The question was at which share of Si replaced by Sn the effective electron mass of Si3N4 (P6_3/m) reaches 0.10 mₑ, within 0.02 mₑ. It was answered by calculations with r2SCAN in the unnamed plane-wave code. The answer has to be looked for among 16.7, 66.7, 83.3 and 100 %, since runs are possible at these settings only.

A first run was made at 66.7 % and gave 0.23 mₑ. Too high a value was obtained, and one run does not show which way to go. A second run at 16.7 % gave 0.52 mₑ. A straight line through the last two runs reaches the target at about 89 %. The nearest available setting, 83.3 %, was run next and gave 0.17 mₑ. By a linear estimate through the last two runs, about 97 % would be needed. At 100 %, the nearest setting available, 0.11 mₑ was obtained. The tolerance is met by this value, so the search was concluded.